**Adjusting the share of Pb replaced by Cd to reach a set Poisson's ratio in PbSe (rock salt)**

At which share of Pb replaced by Cd does the Poisson's ratio of PbSe (rock salt) come to 0.2730, within 0.0020? This was determined from optB88-vdW calculations performed in CP2K 2026.2. Runs are available at 0, 25, 50, 75 and 100 % and at no other settings.

The first calculation, at 100 %, gave 0.2947. An extreme setting was used for the first run, and its value exceeded the target. The remaining candidates therefore all lay to one side of it. Moving to 75 % gave 0.2881. The last two results, joined by a straight line, point to about 18 %. A calculation at the nearest available setting, 25 %, gave 0.2716. The result is within the tolerance, and no further runs were needed. In total the search took three runs.

For reference, the runs described above are summarised below in chronological order.

| share replaced (%) | Poisson's ratio |
|---|---|
| 100 | 0.2947 |
| 75 | 0.2881 |
| 25 | 0.2716 |